We look for the biaxial strain in the (010) plane at which TaNb3P4 (Pmm2) has a volume per atom of 16.10 Å³. A deviation of up to 0.03 Å³ is accepted. The calculations use r2SCAN in VASP. The available settings are limited to -1.2, 0, +1.2 and +2.4 %.

The first setting tried is 0 %. The calculation gives 15.88 Å³. The last value was too low. It is known that stretching a crystal usually gives it more volume. We therefore try +1.2 %. With this setting the result is 16.11 Å³. That meets the target of 16.10 Å³. No further runs are needed. An interpolation between the runs puts exactly 16.10 Å³ at about +1.15 %.